Here the search runs over crystals, not settings: 10 crystals of space group R32 that contain tin, each calculated in turn with PBEsol in the unnamed plane-wave code, until one has a maximum zone-centre phonon frequency without LO shift of 221 cm⁻¹ within 20 cm⁻¹. Earlier calculations give the mean nearest-neighbour distance of each candidate:

| candidate | mean nearest-neighbour distance (Å) |
|---|---|
| Cu5Sn | 2.592 |
| Ni5Sn | 2.507 |
| SrSc2SnO6 | 2.030 |
| Si5Sn | 2.611 |
| Au5Sn | 2.896 |
| CdSnO3 | 2.110 |
| CuSnO3 | 2.029 |
| ZnSnO3 | 2.029 |
| Ag5Sn | 2.904 |
| Pd5Sn | 2.767 |

Earlier results for crystals of space group R32 that contain tin show that those with a larger mean nearest-neighbour distance mostly have a lower maximum zone-centre phonon frequency without LO shift. We use this to guide the choice.

Candidate one is CdSnO3, and its maximum zone-centre phonon frequency without LO shift is 614 cm⁻¹. This lies above the target. A crystal with a larger mean nearest-neighbour distance comes next, namely Pd5Sn (2.767 Å), and the result is 211 cm⁻¹. So this is the crystal we wanted, found after two runs.